Calculations with PBEsol in SIESTA are used to determine the pressure at which the density of HgSnPb2 (Cm) comes to 11.757 g/cm³, within a tolerance of 0.060 g/cm³. Runs can be made at 0, 1.5, 3, 4.5 and 6 GPa, but not at values in between or beyond these.

We begin at 0 GPa, where the calculation yields 11.082 g/cm³. The result up to this point is too low. It is known that pressure raises the density, so the setting has to be shifted accordingly, and with 3 GPa the calculation gives 11.721 g/cm³. The result is close enough to the target value of 11.757 g/cm³ to fall within the tolerance, and the search is complete after two runs.